Calculations with SCAN+rVV10 in VASP, one candidate at a time, are used to find which of 12 crystals of space group I-4 has a formation energy of -0.3785 eV/atom, within 0.0400 eV/atom. For each candidate, the mean atomic mass is known in advance. It is listed here.

\begin{tabular}{lr}
\hline
candidate & mean atomic mass (u) \\
\hline
Mg2GeSnAs4 & 67.45 \\
SiSnPb2P4 & 85.64 \\
Mg2GeSnP4 & 45.48 \\
Li2CuPS4 & 29.58 \\
Na2CuPS4 & 33.59 \\
InAg2BSe4 & 82.16 \\
CuAu2PS4 & 77.09 \\
InB4Sb4P & 67.61 \\
Ga4InSb4P & 91.17 \\
SrCaTiPtO6 & 46.66 \\
InAgAuBSe4 & 93.29 \\
CuAg2PS4 & 54.81 \\
\hline
\end{tabular}

We can be guided by a trend seen before in crystals of space group I-4: those with a higher mean atomic mass mostly have a higher formation energy. The first candidate is Li2CuPS4, and its formation energy comes out as -0.9075 eV/atom. Too low. We therefore choose Mg2GeSnP4, whose mean atomic mass is higher (45.48 u), and find -0.3710 eV/atom. This crystal meets the requirement, and we stop here after two runs.